For Ag (P6_3/mmc), the aim is a volume per atom of 15.76 Å³, within 0.04 Å³. The pressure is varied, and each setting is calculated with LDA in CP2K 2026.2. Runs can be carried out at 0, 2.5, 5 and 7.5 GPa, and at no other setting.

The initial run is made at 0 GPa and gives 16.33 Å³.

Because pressure lowers the volume per atom, the search can respond to a value that is too high in a definite way. It continues with 5 GPa. That run gives 15.78 Å³.

The target of 15.76 Å³ is thus met within the tolerance. The search ends after two runs.